# A screen of crystals that contain hafnium by density

We looked for a crystal among 15 crystals that contain hafnium whose density is 6.406 g/cm³, with a tolerance of 0.400 g/cm³. Each candidate was calculated in turn with MACE-MPA-0 in MACE. For every candidate the mean atomic mass is already known, and we list it here.

```
candidate   structure  mean atomic mass (u)
La2MgHfO6          R3                 57.66
Hf5VC4          P-3m1                 99.14
SrMgHfTiO6       Pmmm                 43.43
ZrHf6TaN8        Fmm2                 90.95
HfRe2        P6_3/mmc                183.64
Zr2HfGeS8        C222                 57.50
HfNb3O8          Immm                 48.77
Zr4HfN5          I4/m                 61.34
YHfRu2         P4/mmm                117.38
SrHfTiSnO6      F-43m                 52.87
Zr2Hf3TiN6       C2/m                 70.82
HfTa7C5           R3m                115.78
HfTaNb2N4        R-3m                 75.16
Hf2CrN3         P-3m1                 75.17
HfTi2N3          P2/m                 52.71
```

Earlier results for crystals that contain hafnium show that those with a higher mean atomic mass mostly have a higher density. We used this to guide which candidate to try.

First we calculated Hf2CrN3: 11.909 g/cm³.

The result is too high. HfNb3O8, with a mean atomic mass of 48.77 u, is a candidate with a lower mean atomic mass, and it gives 6.527 g/cm³.

So this is the crystal we were looking for.